# The biaxial strain in the (0001) plane at which ZrWC2 (P-6m2) attains a prescribed density

At which biaxial strain in the (0001) plane does ZrWC2 (P-6m2) reach a density of 10.8 g/cm³, within 0.1 g/cm³? This is answered with rev-vdW-DF2 calculations in CP2K. Only the settings -1.2, 0, +1.2 and +2.4 % are available for calculation.

Starting at 0 %, the result is 10.6 g/cm³. The search has so far given a value that is too low. We used the fact that stretching a crystal usually lowers its density to choose the next setting. That setting is −1.2 %. The result is 10.8 g/cm³. This is within the tolerance. The search is complete.